At what biaxial strain in the (0001) plane does the density of In6WO12 (R-3) reach 7.34 g/cm³, to within 0.01 g/cm³? We answer this with calculations using MACE-MPA-0 in MACE. The choice is restricted to -1.5, -0.75, 0, +0.75 and +1.5 %, since these are the only settings at which a run can be made.

Starting at 0 %, we find 7.23 g/cm³.

So far the value is too low. Physics gives a clear hint here: stretching a crystal usually lowers its density. Following that hint, we move to -1.5 % and obtain 7.34 g/cm³.

The search is finished, since this value is close enough to 7.34 g/cm³. It took two runs.